At what biaxial strain in the (001) plane does CoNi2PtSi4 (P2_1/m) have a mean nearest-neighbour distance of 2.3293 Å, within 0.0004 Å? Calculations with SevenNet-0 in SevenNet answer this. Runs exist for -1.6, -0.8, 0, +0.8 and +1.6 % only.

At 0 %, the starting point, the result is 2.3256 Å. Given that stretching a crystal usually moves its atoms apart, and that the present result is too low, the search continues with +1.6 %. The value there is 2.3293 Å. Here the result is close enough to 2.3293 Å to fall within the tolerance, which ends the search.